Which biaxial strain in the (0001) plane brings the mean nearest-neighbour distance of Zn3TeSeS (P3m1) to 2.4445 Å, within 0.0005 Å? Calculations with MACE-MPA-0 in MACE can answer this. Calculations can only be run at the following settings: -1.5, -1, -0.5 and 0 %.

At 0 %, the calculation gives 2.4553 Å. At this point the result is too high. It is known that stretching a crystal usually moves its atoms apart, so the search moves to -0.5 %. This gives 2.4517 Å. Drawing a straight line through the two most recent points puts the target near -1.50 %, so the next run is at -1.5 %, the closest setting available, and it yields 2.4443 Å. The target is met at -1.5 %, where the calculation gives 2.4443 Å. In total, three runs were made.